Search for a given density among crystals that contain gallium

The question addressed here is which of 16 crystals that contain gallium has a density of 6.2 g/cm³, within 0.3 g/cm³. The density is calculated for one candidate at a time with PET-OMat-S in UPET.

The candidates and their known values of the mean atomic mass are presented in the following table.

```json
[
  {"candidate": "GaPt2Bi", "structure": "Pmmn", "mean atomic mass (u)": 167.2},
  {"candidate": "AlGa2P3", "structure": "Cc", "mean atomic mass (u)": 43.2},
  {"candidate": "GaIn3Sb2AsP", "structure": "Pm", "mean atomic mass (u)": 95.4},
  {"candidate": "Al4Ga2Sb3As2P", "structure": "Pm", "mean atomic mass (u)": 66.1},
  {"candidate": "GaAgHg2Se3S", "structure": "Cm", "mean atomic mass (u)": 106.0},
  {"candidate": "Ga2SbAs", "structure": "C2/m", "mean atomic mass (u)": 84.0},
  {"candidate": "Ga2S3", "structure": "I4_1md", "mean atomic mass (u)": 47.1},
  {"candidate": "Ga2In2As3P", "structure": "Pmm2", "mean atomic mass (u)": 78.1},
  {"candidate": "ZnGa2", "structure": "P4/mmm", "mean atomic mass (u)": 68.3},
  {"candidate": "AlGaIn2As2P2", "structure": "C2", "mean atomic mass (u)": 67.3},
  {"candidate": "GaPb6Bi", "structure": "R-3m", "mean atomic mass (u)": 190.2},
  {"candidate": "GaCoCuAs", "structure": "Pmn2_1", "mean atomic mass (u)": 66.8},
  {"candidate": "BaGa4Ag3", "structure": "P4/mmm", "mean atomic mass (u)": 92.5},
  {"candidate": "Sc3Al3Ga2Pt", "structure": "P-62m", "mean atomic mass (u)": 61.1},
  {"candidate": "GaAlAs2", "structure": "R3m", "mean atomic mass (u)": 61.6},
  {"candidate": "Y2GaInN4", "structure": "R-3m", "mean atomic mass (u)": 52.3}
]
```

For crystals that contain gallium, the mean atomic mass and the density have been found to rise together in most cases, which informs the selection of the next candidate.

For GaPb6Bi, the first candidate, the density is found to be 10.2 g/cm³. Because this value is above the target, the next calculation concerns GaAgHg2Se3S, whose mean atomic mass is lower, at 106.0 u. It returns 6.5 g/cm³. With this value the search is complete, as this crystal meets the requirement.